## Strain along [010] under uniaxial stress needed for the target volume per atom of ZrTi3Si4 (P2_1/m)

Goal: the strain along [010] under uniaxial stress at which the volume per atom of ZrTi3Si4 (P2_1/m) reaches 15.24 Å³, within 0.01 Å³. Calculations with PBEsol in Quantum ESPRESSO answer this. Calculations can be run at 0, +0.75, +1.5 and +2.25 % and at no other settings.

At +0.75 %, the first run gives 15.29 Å³. The value so far is too high. Since stretching a crystal usually gives it more volume, the next run used 0 %, which gave 15.24 Å³. The result meets the target of 15.24 Å³ within tolerance, and the search is complete.